## Search over thickness of a film with (10-10) faces for the band gap of Li3P (P6_3/mmc)

Target: a band gap of 0.87 eV for Li3P (P6_3/mmc), to within 0.01 eV. Variable: thickness of a film with (10-10) faces. Calculations: HSE06, VASP. The calculations used structures previously relaxed with PBEsol. Calculations are available only at 3.6, 7.3, 10.9 and 14.6 Å.

The search begins at 7.3 Å with a result of 0.99 eV. The value exceeds the target. One run does not show which way to go, so the next is at 10.9 Å, giving 0.87 eV. This satisfies the tolerance for the target value 0.87 eV, and the search ends after two runs.